Finding a crystal with a target elastic constant C44 among crystals of space group I-4

Among 13 crystals of space group I-4, we want one with an elastic constant C44 of 37.5 GPa, give or take 2.0 GPa. The calculations use SevenNet-0 in SevenNet 0.13.0 and treat one candidate per run. The following table gives the mean nearest-neighbour distance for each candidate, as obtained in earlier calculations.

```
candidate  mean nearest-neighbour distance (Å)
Ce2NbVO8                                1.9665
Sm2NbVO8                                1.9200
ZnAgSbO4                                1.9931
HfSi2SnO8                               1.7461
ZnAgPO4                                 1.7409
ZrHfNb2O8                               2.0177
Lu2NbVO8                                1.9050
HfNbSi2O8                               1.7467
Zn4SiSnO8                               1.8563
La2NbVO8                                1.9332
ZnAgAsO4                                1.8640
WPb2TeO8                                1.9804
Zr2TiNbO8                               1.9645
```

The search is guided by a trend seen in earlier results for crystals of space group I-4. Those with a larger mean nearest-neighbour distance mostly have a lower elastic constant C44.

The search begins with HfSi2SnO8, whose elastic constant C44 is 68.2 GPa. That is too high, so the next candidate has a larger mean nearest-neighbour distance: Sm2NbVO8, with 1.9200 Å. It gives 36.3 GPa. This crystal therefore meets the target of 37.5 GPa, and the search is complete after two runs.